## GaSbTeSe2 (R3m): search over pressure for a target density

Task: find the pressure at which the density of GaSbTeSe2 (R3m) reached 7.1 g/cm³, within 0.1 g/cm³. Calculations were run with r2SCAN+D3(BJ) in VASP 6.6.1. Settings available for the runs: 0, 2, 4 and 8 GPa. Nothing in between could be run.

The series began at 2 GPa, with a result of 6.4 g/cm³. So far the result was too low. It is known that pressure raises the density. On that basis 4 GPa was chosen next. It gave 6.7 g/cm³.

A straight line through the last two runs reached the target at about 6.7 GPa. The nearest available setting was 8 GPa, which gave 7.0 g/cm³. The result lay within the tolerance, so the search stopped there.

Runs, in the order made:

| pressure (GPa) | density (g/cm³) |
|---|---|
| 2 | 6.4 |
| 4 | 6.7 |
| 8 | 7.0 |